**Tuning the density of Ac (fcc) through the share of Ac replaced by La**

I wanted to find the share of Ac replaced by La at which Ac (fcc) has a density of 6.60 g/cm³ (tolerance 0.10 g/cm³), so I ran MACE with MACE-MPA-0 at several settings. The settings available to me are 0, 25, 50, 87.5 and 100 %, and nothing in between.

The first calculation was at 25 %. It came out at 7.87 g/cm³. That is too high, and from one run I couldn't tell which way to go, so I tried 50 % next. It gave 7.40 g/cm³. Following a straight line through the last two results, I expected the target near 93 %. So I tried 87.5 %, the nearest setting, and got 6.57 g/cm³. This meets the target of 6.60 g/cm³ within the tolerance, and I ended the search after three runs.

Listed in the order I made them, these are all the runs mentioned above.

| share replaced (%) | density (g/cm³) |
|---|---|
| 25 | 7.87 |
| 50 | 7.40 |
| 87.5 | 6.57 |